### A screen of crystals of space group P-6m2 that contain tin for a desired transverse speed of sound

This section seeks, among 11 crystals of space group P-6m2 that contain tin, a crystal whose transverse speed of sound equals 1.1 km/s to within 0.1 km/s, with each candidate calculated in turn using MACE-MPA-0 as implemented in MACE 0.3.16. As a starting point, the table below collects the volume per atom of each candidate, as obtained in earlier calculations.

| candidate | volume per atom (Å³) |
|---|---|
| YMn6SiGe2Sn3 | 16.2 |
| InAg6Sn | 19.3 |
| InCu6Sn | 14.4 |
| Au2SnBi | 25.2 |
| Cu2SnBi | 20.6 |
| Ni3CuSn2 | 14.4 |
| Ag2AuSn | 20.2 |
| InAu6Sn | 19.4 |
| YMn6Ge4Sn2 | 16.0 |
| Ni3SnBi | 16.8 |
| Ti3Fe3Sn2 | 16.2 |

The choice of candidates is guided by earlier results for crystals of space group P-6m2 that contain tin, in which the transverse speed of sound is mostly lower where the volume per atom is larger.

1. The first candidate is Ni3SnBi, and its transverse speed of sound is calculated to be 2.1 km/s.
2. Since this is too high, a crystal with a larger volume per atom is taken next: Cu2SnBi, with a volume per atom of 20.6 Å³, which gives 1.5 km/s.
3. Because the value exceeds the target, Au2SnBi is tried next, since its volume per atom of 25.2 Å³ is larger. It returns 1.0 km/s.

This crystal is therefore the one that was sought, and the search ends here.